Controlling the electron affinity of BiIO (single layer) by strain along a shortest lattice vector under uniaxial stress

Calculations with RPBE in GPAW serve to find the strain along a shortest lattice vector under uniaxial stress that brings the electron affinity of BiIO (single layer) to 4.375 eV, to within 0.008 eV. Before these calculations, the geometries were relaxed with LDA. Calculations are available only at 0, +1, +2 and +3 %, so the answer must be chosen from these settings.

A first calculation at +3 % yields 4.537 eV. A value above the target at the extreme first setting leaves only the settings on one side. Of these, +2 % comes next and yields 4.482 eV.

From a linear estimate based on the last two runs, the target should lie near +0.1 %. The run at 0 %, the nearest available setting, gives 4.373 eV. This meets the target of 4.375 eV within the tolerance, and no further runs are needed.